Out of 13 crystals of space group Pm, I want one whose longitudinal speed of sound comes to 6.3 km/s within 0.1 km/s. The calculations use MACE-MPA-0 in MACE, and I do them for one candidate at a time. The mean atomic mass of each candidate is known in advance, as listed here.

| candidate | mean atomic mass (u) |
|---|---|
| SrHfZnCd3Sb4 | 115.6 |
| Nb3V3S8 | 49.1 |
| Ba2Sc4ZrHfO12 | 45.8 |
| GaIn3SbAs2P | 89.6 |
| Cd8Te3Se2S3 | 96.0 |
| MgZnCd2SO3 | 49.3 |
| MgCd5Se3S3 | 76.6 |
| Pd3PtSi4 | 78.3 |
| Hf2NbNiSi4 | 77.6 |
| Ta3Nb3CN5 | 75.3 |
| TiCoPt2Si4 | 76.2 |
| Zr2TiNiSi4 | 50.2 |
| CoPd2PtSi4 | 72.4 |

Earlier results for crystals of space group Pm show that those with a higher mean atomic mass mostly have a lower longitudinal speed of sound. This relation guides the choice among the candidates.

First run: Zr2TiNiSi4, giving 5.8 km/s. Since the result is below the target, I picked a crystal with a lower mean atomic mass: Ba2Sc4ZrHfO12, at 45.8 u. It gives 6.3 km/s. The result meets the target value 6.3 km/s, so this is the crystal I was looking for.